Target: minimum direct gap of La2Zr2O7 (Fd-3m) equal to 4.246 eV ± 0.008 eV, varying the strain along [001] under uniaxial stress. Method: SCAN, run in VASP 6.6.1. All calculations use structures previously relaxed with PBEsol. Calculations are available only at the following settings: -2.4, -1.6, -0.8 and 0 %.

A first calculation at −0.8 % returns 4.366 eV.

Result above target, direction unknown. Second run at −1.6 %: 4.310 eV.

The linear estimate based on the last two runs is −2.51 %. At −2.4 %, the nearest setting available, the result is 4.250 eV.

With this result the target of 4.246 eV is reached within the tolerance, and the search stops.